Adjusting pressure to set the minimum direct gap of BN (wurtzite)

Target: minimum direct gap of BN (wurtzite) equal to 8.37 eV, tolerance 0.01 eV. Variable: pressure. Method: PBE. Program: GPAW. Structural relaxation was performed separately, with PBEsol. Runs are available only at the following settings: 0, 2.5, 5, 7.5 and 10 GPa.

At 0 GPa, the calculated value is 8.31 eV. Run 1 was made at an extreme setting, and its result was too low. The search therefore continues on one side only, with 5 GPa. Result: 8.37 eV. The result agrees with the target of 8.37 eV within the tolerance. The search is complete after two runs.